Adjustment of strain along [010] under uniaxial stress to set the volume per atom of TiTaNb2C4 (P2/m)

The strain along [010] under uniaxial stress at which TiTaNb2C4 (P2/m) has a volume per atom of 10.97 Å³ (tolerance 0.01 Å³) is determined from a series of r2SCAN+rVV10 calculations with the unnamed code. Calculations are available only at 0, +1.2, +2.4 and +3.6 %.

At 0 %, the calculation yields 10.90 Å³.

It is known that stretching a crystal usually gives it more volume. As the value so far is too low, the search continued with +2.4 %. The result was 11.04 Å³.

The straight line through the previous two results meets the target at roughly +1.2 %, so the next run is at +1.2 %, the closest setting available. It gives 10.97 Å³.

This satisfies the tolerance for the target value 10.97 Å³, and the search ends after three runs.